Worked solution: matching the lattice parameter a of H4C8N (P-1) by choice of pressure

Problem: at which pressure does the lattice parameter a of H4C8N (P-1) reach 3.789 Å, within 0.010 Å? I answer this with HSE06+D3 calculations in VASP. For the calculations, I am limited to 0, 0.5, 1, 1.5 and 2 GPa.

Starting at 0 GPa, I get 3.879 Å. With the value too high, I use the fact that pressure usually shortens the lattice parameters and pick 1 GPa next. This gives 3.727 Å.

From the last two points, a straight line gives roughly 0.59 GPa. The closest setting I can use is 0.5 GPa, and it gives 3.788 Å. That is close enough to the target of 3.789 Å, and I stop.

I collect all of these runs in the following table, in the order in which I made them.

```
pressure (GPa)  a (Å)
0               3.879
1               3.727
0.5             3.788
```